### Adjusting pressure to set the volume per atom of NbSe2F (Amm2)

Target: volume per atom of NbSe2F (Amm2) equal to 28.02 Å³, tolerance 0.20 Å³. Variable: pressure. Method: PBE. Program: CP2K 2026.2. Runs are available only at the following settings: 0, 2, 4, 6 and 8 GPa.

Run 1, at 8 GPa: 24.21 Å³. The current result is too low. It is known that pressure lowers the volume per atom. Accordingly, 4 GPa is chosen next. Result: 25.61 Å³. The target has not yet been reached in the direction of the last step, so the setting is moved further, to 0 GPa. Result: 28.07 Å³. This meets the target within the tolerance, which concludes the search. The exact target value of 28.02 Å³ lies at about 0.08 GPa, according to interpolation between runs.